We have 11 crystals of four elements and want one whose density is 6.465 g/cm³, plus or minus 0.200 g/cm³. One candidate at a time, we calculate it with PBE in SIESTA. What we already know for every candidate is the mean atomic mass, listed here.

```
candidate    structure  mean atomic mass (u)
Ba2TiRuO6        Fm-3m                  52.0
Ba2NbRuO6        Fm-3m                  56.5
MgCu2SnS4          I-4                  49.8
YVCoAu            Amm2                  98.9
CoNiMoSi6         Imm2                  42.5
NaSrInHg        P4/nmm                 106.5
RbScTa2O6        I-42m                  58.8
Ti3MoSi2Ge2       Pmm2                  55.1
Mg2SiGeN4          I-4                  25.7
Nb4Al2CN         P-3m1                  56.5
AlGa2In3N6        P3m1                  49.6
```

Among crystals of four elements, a higher mean atomic mass has mostly gone with a higher density in earlier results, so we can use the mean atomic mass as a guide.

First we calculate YVCoAu. The result is 8.616 g/cm³.

The value is above the target, so we move to RbScTa2O6, with its lower mean atomic mass of 58.8 u. It gives 7.745 g/cm³.

Since that's too high, we look for a lower mean atomic mass. For CoNiMoSi6 the mean atomic mass is 42.5 u, and the result is 4.984 g/cm³.

A straight line through the last two results puts the target at a mean atomic mass of about 51.2 u. Of the crystals left, Ba2TiRuO6 comes nearest with 52.0 u, and it gives 6.606 g/cm³.

This result falls within the tolerance, which makes this crystal the one being looked for.